# Setting the volume per atom of Ni2SiGe (Pmn2_1) by adjusting the strain along [100] under uniaxial stress

Which strain along [100] under uniaxial stress brings the volume per atom of Ni2SiGe (Pmn2_1) to 13.072 Å³, give or take 0.004 Å³? The calculations below, done with PBE in CP2K, settle it. Keep in mind that calculations could only be done for -2, -1, 0, +1 and +2 %.

The first run, at +1 %, gives 13.144 Å³. Given that stretching a crystal usually gives it more volume and that the result is too high, 0 % is next. That run returned 13.108 Å³. The last two results, joined by a straight line, hit the target at roughly −1.0 %. So next is −1 %, giving 13.080 Å³. Still short of the target after a step the right way, so the run goes on to −2 %. It gives 13.069 Å³. That is within tolerance of the target, so the search stops here. Between the runs, an interpolation puts exactly 13.072 Å³ at roughly −1.73 %.